Among 12 crystals of space group Pmm2, one with a minimum direct gap of 2.1 eV, within 0.1 eV, was searched for by calculating candidates one by one with r2SCAN in the unnamed code.

Earlier calculations provide the volume per atom for every candidate, as given below.

```
candidate,volume per atom (Å³)
CaZr2PbO6,14.4
Al3BAsP3,18.7
Cs2Cd2Br3Cl3,31.6
Sr2TiSnO6,12.7
Ba2TiSnO6,13.6
GaIn5AsP5,25.2
W3TeO12,13.7
AlGa3SbP3,22.3
Ca2TiSnO6,12.5
Ta2NbSbO10,12.4
AlTlAsP,25.0
TiPbBi2O6,17.1
```

For crystals of space group Pmm2, earlier results indicate that the minimum direct gap is mostly smaller where the volume per atom is larger. This served as a guide in the search. For Ca2TiSnO6, the first candidate, the calculated minimum direct gap is 3.7 eV. Next, AlGa3SbP3 was chosen for its larger volume per atom of 22.3 Å³, since the previous value was too high. It yields 1.1 eV. Assuming a linear relation between the last two points, the target corresponds to a volume per atom of roughly 18.5 Å³. Among the candidates left, Al3BAsP3 is closest at 18.7 Å³, and it yields 1.1 eV. The result falls short of the target. Moving to a smaller volume per atom, we calculated Sr2TiSnO6 (12.7 Å³) and obtained 3.3 eV. Following the linear estimate of about 16.0 Å³ for the volume per atom, the next candidate was TiPbBi2O6 (17.1 Å³), which yields 2.1 eV. No other candidates were needed, because this crystal meets the target of 2.1 eV within the tolerance.